### Screening of crystals of space group I-4 for a specified minimum direct gap

Which of 13 crystals of space group I-4 comes to a minimum direct gap of 5.63 eV, within 0.20 eV, was determined through successive PBE calculations in VASP 6.6.1, one candidate per run. The table below gives the known mean atomic mass of every candidate.

| candidate | mean atomic mass (u) |
|---|---|
| Al5AsP4 | 33.37 |
| Al4GaP5 | 33.25 |
| LiAlSn2P4 | 49.40 |
| Ga2HgS4 | 66.90 |
| ZnIn2Se4 | 87.27 |
| In5AsP4 | 77.29 |
| YTaSi2O8 | 37.83 |
| ScHf2TaO8 | 59.24 |
| TaNbAl2O8 | 37.98 |
| GaPO4 | 27.45 |
| SiO2 | 20.03 |
| Li2CdSiSe4 | 58.78 |
| NaLaZrHfO6 | 52.76 |

The choice was guided by earlier results for crystals of space group I-4, in which a higher mean atomic mass usually accompanied a smaller minimum direct gap.

Starting with YTaSi2O8, the calculation gives a minimum direct gap of 3.44 eV.

As the value is below the target, SiO2 is chosen next for its lower mean atomic mass of 20.03 u, and it gives 5.64 eV.

Its result meets the target of 5.63 eV within the tolerance, which identifies it as the crystal sought.